Our aim was to tune the strain along [1-100] under uniaxial stress until the Fermi velocity of AuPd (R-3m) came within 0.01 ×10⁵ m/s of 4.84 ×10⁵ m/s. All runs were done in VASP 6.6.1 with PBE. The runs were limited to -1.2, 0, +1.2 and +2.4 %, so no other settings were available to us.

We started at 0 % and got 4.99 ×10⁵ m/s. The value is above the target, but from a single run we do not know in which direction to move. A second run at -1.2 % gives 5.01 ×10⁵ m/s. The last step went the wrong way, so we tried +1.2 %, on the other side. It gives 4.92 ×10⁵ m/s. Following a straight line through the two latest points, the target should be at roughly +3.3 %. At +2.4 %, the closest setting available, we get 4.84 ×10⁵ m/s. This meets the target of 4.84 ×10⁵ m/s within the tolerance, which ends the search.